Mean nearest-neighbour distance of InAuO (P-42m) as a function of pressure

The question here is at which pressure the mean nearest-neighbour distance of InAuO (P-42m) reaches 2.093 Å, within 0.004 Å. We answer it with calculations using SevenNet-l3i5 in SevenNet 0.13.0. Calculations are available only at the following settings: 0, 2, 4 and 6 GPa.

The first run, at 0 GPa, gives 2.128 Å.
We know that pressure usually brings the atoms closer together. With the value too high, the next run uses 4 GPa and gives 2.070 Å.
The last two runs, joined by a straight line, point to about 2.4 GPa. The nearest available setting is 2 GPa. It gives 2.092 Å.
This is within the tolerance, so the search stops here.